# How the strain along [001] under uniaxial stress sets the volume per atom of YMo4N5 (P4/mmm)

Our aim is a volume per atom of 17.56 Å³ for YMo4N5 (P4/mmm), within 0.01 Å³, by choosing the strain along [001] under uniaxial stress. We find the right setting through PBEsol calculations done with VASP. The settings open to us are limited to -3, -1.5, 0, +1.5 and +3 %, so only these can be considered.

A first run at +3 % gives a value of 17.66 Å³. We know that stretching a crystal usually gives it more volume. With the current value too high, this points to 0 % as the next setting, and the run there gives 17.56 Å³. The result is within the tolerance of the target value, so no further runs are needed. In total the search took two runs.